We look for a Debye temperature of 585.2 K, to within 30.0 K, among 12 crystals that contain tin, calculating the candidates one by one with PBE in Quantum ESPRESSO 7.5. Each candidate comes with a known mean atomic mass, as listed below.

```
candidate	mean atomic mass (u)
Si5SnC6 (P3m1)	27.6
SiSn (P-6m2)	73.4
TiSnO4 (Cmmm)	38.4
Si7Sn (P-43m)	39.4
SiSn (zinc blende)	73.4
GeSnO4 (Cmmm)	42.6
Sn3PbTe4 (Pm-3m)	134.2
Mg2TiSnO6 (R3)	31.1
Pt3Sn (Cu3Au type)	176.0
Si4SnC5 (I-4m2)	29.1
SiSn3C4 (P-43m)	54.0
SnPb3Te4 (Pm-3m)	156.3
```

For crystals that contain tin, earlier results suggest that the Debye temperature is mostly lower where the mean atomic mass is higher. We let this guide the search. Our first choice is SnPb3Te4. Its Debye temperature is 184.2 K. The value is too low. SiSn (P-6m2) has a lower mean atomic mass, namely 73.4 u, so it comes next, giving 313.3 K. To bring the result up, we choose Si5SnC6, whose mean atomic mass is lower at 27.6 u. The calculation gives 905.3 K. A straight line through the last two results puts the target at a mean atomic mass of about 52.4 u. Of the candidates left, SiSn3C4 comes nearest (54.0 u), and it gives 544.5 K. The straight line through the last two results meets the target at a mean atomic mass of about 51.0 u, so GeSnO4, with 42.6 u, comes next. It gives 592.5 K. Its value matches the target of 585.2 K within the tolerance, so this is the crystal the search was meant to find.